**Determination of the biaxial strain in the (0001) plane that gives Mo2SeS3 (P-3m1) the required minimum direct gap**

Calculations with PBE+D3(BJ) in GPAW are carried out at several settings of biaxial strain in the (0001) plane in order to determine where the minimum direct gap of Mo2SeS3 (P-3m1) reaches 1.387 eV, within 0.020 eV. Runs can be carried out at 0, +1, +2 and +3 % only.

Starting at 0 %, the value obtained is 1.562 eV. At the extreme setting used first, the computed value is too high. The remaining settings lie on a single side, and +1 % is taken next. It gives 1.452 eV.

The straight line through the two latest results crosses the target at about +1.6 %. Accordingly, the next run is made at +2 %, the closest available setting. It gives 1.350 eV. The target of 1.387 eV lies between the results for +1 % and +2 %, which are neighbouring settings, but neither result is within the tolerance. The closer of the two is +2 %, with 1.350 eV. Linear interpolation between the two results places the target at about +1.6 %.